**The band gap of crystals that contain zirconium and the search for a target value**

Among 10 crystals that contain zirconium, we search for one with a band gap of 2.0 eV within 0.1 eV, calculating each candidate separately with WC in FLEUR MaX-R8.1. Before these calculations, the structures were relaxed with a different method, LDA. Each candidate's mean atomic mass is known in advance and is given in the following table.

| candidate | mean atomic mass (u) |
|---|---|
| ZrTiSi2 (Cmmm) | 49 |
| ZrGeO3 (Amm2) | 42 |
| Zr2HfFe (P4/mmm) | 104 |
| ZrTiO4 (I-4m2) | 34 |
| ZrHfN2 (P-6m2) | 74 |
| MgZrO3 (Amm2) | 33 |
| ZrNbN2 (I4_1/amd) | 53 |
| SrCaZr2O6 (Imm2) | 41 |
| ZrTiNi2Si4 (Pm) | 46 |
| SrZrO3 (Amm2) | 45 |

The choice was guided by earlier results for crystals that contain zirconium, among which those with a higher mean atomic mass mostly have a smaller band gap. For the first candidate, ZrTiNi2Si4, the result is 0.0 eV. The value lies below the target. The next candidate, MgZrO3, has a lower mean atomic mass of 33 u and gives 2.0 eV. The result matches the target of 2.0 eV within the tolerance, so this crystal is the one sought.